Finding the pressure that gives InCuO2 (P6_3/mmc) a target lattice parameter c

The lattice parameter c of InCuO2 (P6_3/mmc) should come to 11.549 Å, within 0.002 Å. I search over the pressure, with PET-MAD-S 1.6+D3(BJ) in UPET. The available settings are 0, 2, 4 and 8 GPa, and nothing in between.

Starting point 8 GPa. Result: 11.535 Å. So far the result is too low. I know that pressure usually shortens the lattice parameters. That points to 4 GPa, and there I got 11.550 Å. This is close enough to 11.549 Å. The search ends after two runs.